My question here is which of 10 crystals that contain gallium reaches a formation energy of -1.06 eV/atom, with a tolerance of 0.03 eV/atom. I answered it by calculating candidates one after another with PBEsol in Quantum ESPRESSO. I list here the mean atomic mass of the candidates, a quantity already available for all of them.

```
candidate,structure,mean atomic mass (u)
GaInSbN,Pm,80.1
Ga2In3P5,Imm2,63.9
Sc2GaBN4,Imm2,28.3
Sc2AlGaInN5,C2/m,37.1
Al2GaInS6,Pm,43.1
Ga5As3P2,Imm2,63.5
Al3Ga2In3N8,Pm,42.3
Al2Ga3InSb6,P31m,92.4
Ga3SbN2,I-4m2,59.8
Ga4In3P7,R3m,60.0
```

For crystals that contain gallium, previous results indicate that the formation energy is mostly higher when the mean atomic mass is higher. This tells me which candidate to take next.

1. I began with Al2Ga3InSb6, for which the formation energy comes out as -0.10 eV/atom.
2. As the value is too high, I went on to Sc2AlGaInN5, whose mean atomic mass of 37.1 u is lower. The calculation gives -1.06 eV/atom.

The calculation for Sc2AlGaInN5 gives -1.06 eV/atom, which satisfies the target. I needed two runs in all.